At which pressure does the density of La2AlFeO6 (P4/mmm) reach 6.902 g/cm³, within 0.030 g/cm³? This question is answered by calculations with PBE in VASP. Each run must use one of the following settings: 0, 5, 10 and 20 GPa.

The first run, at 10 GPa, gives 7.074 g/cm³.

The value obtained so far is too high. Since pressure raises the density, the next run uses 5 GPa, which gives 6.915 g/cm³. This result lies within the tolerance of the target, and the search ends here.